At what biaxial strain in the (010) plane does the density of RhRu11 (Amm2) equal 12.790 g/cm³ to within 0.040 g/cm³? This is determined by r2SCAN+D3(BJ) calculations in the unnamed code. Only the settings -2.4, -1.2, 0, +1.2 and +2.4 % can be computed.

Starting at 0 %, the result is 12.577 g/cm³.

The current result is too low, and stretching a crystal usually lowers its density. The search therefore moves to -2.4 %. Result: 12.977 g/cm³.

A straight line through the last two runs reaches the target at about -1.3 %. The nearest available setting is -1.2 %, which gives 12.782 g/cm³.

With this result the target of 12.790 g/cm³ is reached within the tolerance, and the search stops.